# Adjusting the share of Co replaced by Pt to set the density of Co5Ru2Si2Ge2 (P3m1)

For Co5Ru2Si2Ge2 (P3m1), the aim was to find the share of Co replaced by Pt at which the density came to 12.287 g/cm³, to within 0.300 g/cm³. This was done by calculations with MACE-MPA-0, using MACE. Calculations could be performed at 0, 20, 60, 80 and 100 %, and at these settings alone.

The value obtained in the first run, at 100 %, was 13.238 g/cm³. The first run used the extreme setting at one end of the available range, and its value was already too high. Only settings on one side of it could therefore bring the value down, and the next run used 80 %, which gave 12.252 g/cm³. Since the value was within the tolerance, the search concluded, having required two runs in all. Interpolating between the runs, exactly 12.287 g/cm³ would have been reached at about 80.7 %.